For 9 crystals of space group P-6m2 that contain arsenic, PET-MAD-S 1.6 calculations in UPET determine the bulk modulus one crystal at a time until one matches 35.02 GPa within 2.00 GPa. From earlier calculations, the formation energy of every candidate is known:

```
candidate   formation energy (eV/atom)
Ba2Ag2BiAs                      −0.859
Ca2Cu2AsP                       −0.974
TaMo3As4                        −0.345
NaSr2AsI2                       −1.613
BaAs                            −1.284
Mg2MoAs2F                       −1.016
Na6BiAs                         −0.516
Li2Be2SbAs                      −0.363
Mg2Cu2AsP                       −0.389
```

Earlier results for crystals of space group P-6m2 that contain arsenic show that those with a higher formation energy mostly have a higher bulk modulus. This guides the choice among the candidates.

The search begins with Mg2MoAs2F, which gives 75.66 GPa. The result exceeds the target. We pick BaAs, with a lower formation energy of −1.284 eV/atom, and obtain 34.97 GPa. That matches the target of 35.02 GPa within the tolerance, and the search ends after two runs.